**Finding the strain along [100] under uniaxial stress that gives ThGeSe (I4/mmm) its target transverse strain**

At which strain along [100] under uniaxial stress does the transverse strain of ThGeSe (I4/mmm) hit 0.36 %, within 0.07 %? We find out by running PBEsol calculations in the unnamed code. For this study, runs are limited to -2.4, -1.2, +1.2 and +2.4 %, with nothing in between.

We start at +2.4 % and get -0.70 %. So far the result is too low. We know that a crystal that is stretched in one direction usually shrinks across it, so that points to +1.2 % as the next setting. It gives -0.35 %. The straight line through the two most recent runs hits the target around -1.2 %. At -1.2 %, the nearest available setting, we get 0.36 %. That result is within the tolerance, which wraps up the search after three runs.